The question was at which thickness of a film with (11-20) faces the surface energy of ZrTiNbN3 (P3m1) reaches 2.073 J/m², within 0.008 J/m². We answered it with MACE-MPA-0 calculations in MACE 0.3.16. The possible settings were 4.6, 6.2, 7.7 and 9.3 Å, and runs were restricted to these.

Starting at 7.7 Å, we obtained 2.091 J/m². Too high. With only one point the direction was unclear, so we ran a second calculation at 9.3 Å, which gave 2.070 J/m². That result met the target of 2.073 J/m², and no further runs were made.